Among 14 crystals that contain zirconium, a crystal is sought whose band gap lies within 0.200 eV of 4.942 eV. The band gap is obtained candidate by candidate from r2SCAN+rVV10 calculations in VASP 6.6.1. The structures used here were relaxed beforehand with PBE.

Each candidate's mean atomic mass, known beforehand, is given in the following table.

```
candidate           mean atomic mass (u)
ZrTaAlC (P-3m1)                       78
SrCaZr2O6 (P4/mmm)                    41
ZrSiSe4 (Cmmm)                        73
Zr2SeO3 (Pmm2)                        52
KZr2BiO6 (Pmm2)                       53
SrZrAl4Pd4 (P4mm)                     71
ZrSnPb2O6 (Pmm2)                      72
ZrSiGeO6 (P2)                         32
ZrO2 (P2_1/c)                         41
ZrPt (CsCl type)                     143
ZrTi4N5 (I4/m)                        35
ZrTi3S6O2 (Amm2)                      38
ZrHfO4 (P-4m2)                        56
Zr4CdGeC2 (P-6m2)                     72
```

Earlier results for crystals that contain zirconium show that those with a higher mean atomic mass mostly have a smaller band gap, and this guides the choice of candidates.

1. The search started from ZrO2, for which the calculated band gap is 4.093 eV.
2. As the value is too low, the search moved to a lower mean atomic mass, taking ZrTi4N5 (35 u). The outcome was 0.000 eV.
3. The outcome for ZrTi4N5 departs from the rule of thumb, as it moved away from the target. This shows that mean atomic mass alone does not decide the matter. The search goes on. Since the value falls short of the target, the next candidate was chosen with a lower mean atomic mass. This is ZrSiGeO6, at 32 u, and the result was 4.858 eV.

This crystal is therefore the one sought, and the search is concluded after three runs.